In this part we want to find which of 10 crystals of space group P1 that contain bromine has a volume per atom of 47.2 Å³, within 0.6 Å³. The volume per atom is calculated for one candidate at a time with PBE in VASP. Here is the mean atomic mass of each candidate, which is known before the search starts.

```
candidate  mean atomic mass (u)
KPrBr4                       83
Mg2Br3                       58
ZrBr3                        83
TiBr3                        72
ScHBr2                       51
NaTbBr4                      84
RbBr                         83
TaBr5                        97
SnH2Br2                      56
Be3Br                        27
```

To pick candidates, we used a trend from earlier results for crystals of space group P1 that contain bromine. There, a higher mean atomic mass mostly comes with a larger volume per atom. For Be3Br, our first candidate, we get a volume per atom of 15.4 Å³. The result is too low. TaBr5, with a mean atomic mass of 97 u, is a candidate with a higher mean atomic mass, and it gives 47.1 Å³. That does it. TaBr5 comes out at 47.1 Å³, and we reached the target of 47.2 Å³ in two runs.